Among 11 crystals that contain indium, one with a maximum zone-centre phonon frequency without LO shift of 441.2 cm⁻¹ (tolerance 20.0 cm⁻¹) is sought. Each candidate is calculated separately, r2SCAN in the unnamed plane-wave code.

The candidates and their mean nearest-neighbour distances, as found in earlier calculations, are as follows.

| candidate | structure | mean nearest-neighbour distance (Å) |
|---|---|---|
| In2Se3 | C2/m | 2.6214 |
| AlInCu2O4 | P-3m1 | 1.8966 |
| InBSbP | R3m | 2.1995 |
| LaInSe3 | Pnma | 2.7706 |
| InP | Pa-3 | 2.5264 |
| Al3Ga2InP6 | Pm | 2.3749 |
| In7Au4Sn | P-43m | 2.8457 |
| In2S3 | I4_1md | 2.4368 |
| Sc2GaIn2N5 | R3m | 2.2361 |
| TaInO4 | P2/c | 1.9623 |
| Al2In3SbAs4 | Cm | 2.5475 |

Earlier results for crystals that contain indium show that those with a larger mean nearest-neighbour distance mostly have a lower maximum zone-centre phonon frequency without LO shift. This guides the choice of the next candidate.

The search starts at In2S3, which gives a maximum zone-centre phonon frequency without LO shift of 352.9 cm⁻¹. Too low. Sc2GaIn2N5, whose mean nearest-neighbour distance is 2.2361 Å, is smaller in mean nearest-neighbour distance and gives 644.5 cm⁻¹. A straight line through the last two results puts the target at a mean nearest-neighbour distance of about 2.3760 Å. Nearest remaining: Al3Ga2InP6 (2.3749 Å), which gives 445.3 cm⁻¹. This crystal matches the target within the tolerance, which ends the search after three runs.